### Setting the volume per atom of MgGeN2 (P3m1) through the strain along [0001] under uniaxial stress

The volume per atom of MgGeN2 (P3m1) should reach 12.216 Å³, within 0.010 Å³. The strain along [0001] under uniaxial stress needed for this is found from PBE+D3 calculations in VASP. Calculations are available only at the following settings: -1.6, -0.8, 0, +0.8 and +1.6 %.

The search begins at +0.8 %, with a result of 12.148 Å³.

Because stretching a crystal usually gives it more volume and the value so far is too low, +1.6 % is the setting to try next. It gives 12.212 Å³. The result meets the target of 12.216 Å³ within the tolerance, so no further run is needed. The search took two runs.